The aim is to find which of 12 crystals that contain antimony has a density of 5.3 g/cm³ within 0.2 g/cm³. Calculations with PBEsol in VASP 6.6.1 treat the candidates one after the other.

For every candidate, the mean atomic mass is already known and appears in the table below.

```
candidate   structure  mean atomic mass (u)
GaBSbN            R3m                    54
AlGa3InSb5        R3m                    96
Li2PtSb         F-43m                    83
Na2LiSbO4       P-6m2                    30
Hg5Sb             R32                   187
CrMoSb4          P2/m                   106
Ga3SbAs2         Imm2                    80
ZrTiCo2Sb2      P-4m2                    83
HgSb             Pbca                   161
Ta3SbS10         Pmm2                    70
Y4Mg2GeSb3       Amm2                    84
In4AuPdSb4       C222                   125
```

Among crystals that contain antimony, earlier results indicate that the mean atomic mass and the density mostly rise together, with a higher mean atomic mass pointing to a higher density. This guides the search.

We start with HgSb and obtain a density of 9.3 g/cm³.

The result lies above the target, which points to AlGa3InSb5 with its lower mean atomic mass of 96 u. It yields 5.3 g/cm³.

This crystal fulfils the criterion, which concludes the search.